Using PBE+U in VASP 6.6.1, we look for a crystal with a formation energy of -0.43 eV/atom, within 0.09 eV/atom, among 12 crystals that contain indium. The candidates are calculated one by one. For each candidate, the volume per atom is known from earlier calculations, as shown in the table.

| candidate | volume per atom (Å³) |
|---|---|
| Cr2In6SnO8 (Immm) | 17.54 |
| CrIn2NiO6 (P2_1/c) | 10.93 |
| CsInFeF6 (Imma) | 18.56 |
| EuAlIn6Pt2 (I4/mmm) | 23.59 |
| Gd2In14Tl2Ru7 (Cmmm) | 22.16 |
| VIn2Ni3O8 (R-3m) | 11.73 |
| Nb2MnInO8 (C2/c) | 12.04 |
| GdIn6Au6 (C2/m) | 21.66 |
| Eu7Ga12InCo4 (P4/m) | 22.01 |
| InFeCo3O6 (Cm) | 12.28 |
| V3InO7 (P2_1/m) | 12.29 |
| In2NiF5 (Cmcm) | 14.93 |

To choose the next candidate, we use a trend seen in earlier results for crystals that contain indium: those with a larger volume per atom mostly have a higher formation energy.

For CrIn2NiO6, our first candidate, the calculation gives -1.79 eV/atom.

Too low. Next is CsInFeF6, whose volume per atom is larger, at 18.56 Å³. Its result is -2.86 eV/atom.

The result for CsInFeF6 is further off, although the rule of thumb said otherwise. This shows that the volume per atom does not tell the whole story. We go on. We need a higher result, which points to a larger volume per atom. EuAlIn6Pt2, with 23.59 Å³, gives -0.41 eV/atom.

The result is within the tolerance, and this crystal is the one the search was after.